A sequence of runs with r2SCAN+D3(BJ) in the unnamed code is carried out to identify the number of layers at which the minimum direct gap of WS2 (R3m) equals 1.972 eV within 0.010 eV. The settings considered here are restricted to 1, 2, 3 and 5 layers.

An initial run is made at 3 layers and results in 1.853 eV. The value is too low. To determine which way the setting should be changed, a further run is performed at 5 layers, which gives 1.737 eV.

The previous step was in the wrong direction. The next run is therefore made at 2 layers, on the opposite side, and gives 1.912 eV. The last step went in the right direction but not far enough, so 1 layer is tried next. It gives 1.968 eV. The target is thus reached within the tolerance, and the search was completed after four runs.